### Tuning the transverse strain of ZnHgSeS (R3m) by strain along [11-20] under uniaxial stress

For ZnHgSeS (R3m), the strain along [11-20] under uniaxial stress is varied until the transverse strain comes within 0.1 % of -0.7 %, with each setting calculated in MACE at the MACE-MPA-0 level. Runs are possible at the following settings only: -2, -1, +1 and +2 %.

The initial setting is -1 %, for which the calculation gives 0.3 %.

The value obtained so far is too high. Since a crystal that is stretched in one direction usually shrinks across it, the next run is made with +2 %, which gives -0.6 %. The search therefore ends, the target of -0.7 % having been reached within the tolerance after two runs.